This search concerns GaN (zinc blende) and its density. The target is 6.05 g/cm³, with a tolerance of 0.01 g/cm³. The setting to vary is the strain along [111] under uniaxial stress, and the runs use PET-MAD-S 1.6 in UPET. The available settings are limited to -1.5, 0, +1.5 and +3 %.

The first run is at 0 %. It gives 6.11 g/cm³.

The current value is too high. From physics, stretching a crystal usually lowers its density. The search therefore moves to +1.5 %. This run gives 6.05 g/cm³.

The result lies within the tolerance. The search took two runs in total.